From 16 crystals that contain silver, a crystal is to be identified whose bulk modulus is 104.0 GPa, within 6.0 GPa. The bulk modulus is obtained one candidate at a time from PET-OMat-S calculations in UPET. The formation energy of each candidate is known from earlier calculations and is listed below.

```
candidate,structure,formation energy (eV/atom)
Cu3Ag3Sn2,Pmm2,0.055
Al2NiAg,R3m,-0.082
TaCuAg2Te2S2,Cmm2,-0.427
CuAgHgSiTe4,I-4,-0.116
Ni3Cu7Ag2,P-4m2,0.091
Cs2Ag2IBr5,Fmm2,-1.028
Li3ZnAg4,Im-3m,-0.222
NiCu2Ag,Pmm2,0.142
Co6AgIr,P-3m1,0.156
V2AgSb3,P-4m2,0.089
Sr2AgAuAs2,P-6m2,-0.855
In2Ag3Au3,P-6m2,-0.115
AgMo7,C2/m,0.245
AgBiS,Pnma,-0.069
Ag2AuPd,P-6m2,-0.059
NiAgSb2,P-3m1,-0.124
```

The choice is guided by earlier results for crystals that contain silver: where the formation energy is higher, the bulk modulus is mostly higher as well. The first candidate is TaCuAg2Te2S2, whose bulk modulus comes out as 25.5 GPa. As the value falls short of the target, the next candidate should have a higher formation energy. This is Cu3Ag3Sn2, at 0.055 eV/atom, which gives 85.3 GPa. A straight line through the last two results puts the target at a formation energy of about 0.206 eV/atom. Of the crystals left, AgMo7 comes nearest, with 0.245 eV/atom. It gives 224.8 GPa. The last two results, joined by a straight line, point to a formation energy of about 0.080 eV/atom. The nearest candidate left is V2AgSb3 (0.089 eV/atom), which gives 98.1 GPa. As this agrees with the target value of 104.0 GPa within the tolerance, this crystal is the one sought.